**Finding a target Debye temperature among crystals of space group C2/m**

Candidates: 11 crystals of space group C2/m. Target: a Debye temperature of 339 K, within 20 K. Method MACE-MPA-0, code MACE 0.3.16, one candidate per run. The table lists the volume per atom of every candidate, taken from earlier calculations.

| candidate | volume per atom (Å³) |
|---|---|
| VMnAlB2 | 9.607 |
| Y4AlN5 | 13.633 |
| V5WN6 | 9.109 |
| HfTi2NbO8 | 11.684 |
| CoTc | 12.500 |
| Mg2Zn2SiGeS8 | 19.457 |
| Sb4Te3Se3 | 31.938 |
| Pb6SeS5 | 27.760 |
| GaIn2Cu3O6 | 13.373 |
| Ga2In2GeO8 | 12.960 |
| WMo2N3 | 9.935 |

For crystals of space group C2/m, previous results link a larger volume per atom to a lower Debye temperature in most cases, which informs the next choice.

1. The search starts with Y4AlN5, which gives 574 K.
2. This is too high, so the next candidate has a larger volume per atom: Mg2Zn2SiGeS8, with 19.457 Å³. It gives 334 K.

This crystal meets the criterion, so no further candidates are checked.